We search 10 crystals that contain barium for one with a formation energy of -0.7194 eV/atom. A deviation of up to 0.1000 eV/atom is accepted. Each candidate is calculated in turn with PBEsol in VASP 6.6.1. For each candidate, earlier calculations provide the volume per atom. The table collects these values.

| candidate | structure | volume per atom (Å³) |
|---|---|---|
| BaSiGe | R3m | 28.0 |
| BaMgF4 | R-3m | 14.7 |
| BaHg3 | Cu3Au type | 29.2 |
| BaZn2As2 | I4/mmm | 22.2 |
| BaSrTiNbO6 | P4mm | 12.8 |
| BaAlPb | P-6m2 | 32.5 |
| Ba3La2S6 | I4/mmm | 32.4 |
| BaSrTiMnO6 | Pmmm | 11.7 |
| BaLiCuO2 | P-4m2 | 15.8 |
| Ba3Au2O6 | I4/mmm | 16.8 |

For crystals that contain barium, earlier results link volume per atom and formation energy. When the volume per atom is larger, the formation energy is mostly higher as well. This guides the search.

The search begins with BaAlPb, which gives -0.3446 eV/atom. The value lies above the target. So the next candidate should have a smaller volume per atom. We take BaHg3, whose volume per atom is 29.2 Å³. The result is -0.4026 eV/atom. Since the result is too high, the next candidate has a smaller volume per atom. It is BaSiGe, whose volume per atom is 28.0 Å³. The calculation gives -0.3272 eV/atom. The value for BaSiGe went away from the target. This contradicts the rule of thumb. The volume per atom is only part of the picture. The search goes on from here. Since the result is too high, the next candidate has a smaller volume per atom. It is BaZn2As2, whose volume per atom is 22.2 Å³. The calculation gives -0.6606 eV/atom. This value is close enough to -0.7194 eV/atom. The search is complete after four runs.